# Finding the strain along [0001] under uniaxial stress at which WSi2 (P6_222) reaches a set band gap

Using HSE06 in VASP 6.6.1, I search for the strain along [0001] under uniaxial stress that gives WSi2 (P6_222) a band gap of 0.42 eV, with a tolerance of 0.01 eV. For the structures, I used the result of a relaxation with r2SCAN done before these runs. Runs are possible at -1, 0, +1 and +2 %, and at no settings outside this list.

I start at 0 %, which gives 0.46 eV. The value is above the target. With a single run I cannot tell which direction lowers it, so I try +2 % next and get 0.58 eV. From the last two runs, a linear estimate gives roughly -0.7 %. I use -1 %, as close as the settings allow, and get 0.42 eV. That is within the tolerance, so the search stops here.